A screen of crystals of space group I-4m2 for a chosen elastic constant C44

Among 10 crystals of space group I-4m2, we look for an elastic constant C44 of 42.9 GPa within 2.0 GPa. Candidates are run one after another with PBEsol in VASP.

For each candidate, the mean nearest-neighbour distance from earlier calculations is as follows.

```
candidate   mean nearest-neighbour distance (Å)
Si2C                                       1.98
MgScS2I                                    2.55
Hg3Se2S                                    2.61
Si4GeSn                                    2.41
Al2InSbP2                                  2.47
ZnCd2Se3                                   2.55
AlIn2As2P                                  2.51
ZnCd2S3                                    2.43
AlIn2SbAs2                                 2.60
ZnCd2Te3                                   2.73
```

For crystals of space group I-4m2, earlier results mostly pair a larger mean nearest-neighbour distance with a lower elastic constant C44. Candidates are picked with this in mind.

For AlIn2SbAs2, the first candidate, the result is 33.3 GPa. The value lies below the target. Next is AlIn2As2P, whose mean nearest-neighbour distance of 2.51 Å is smaller, and it gives 42.7 GPa. This crystal is the one sought, so the search ends after two runs.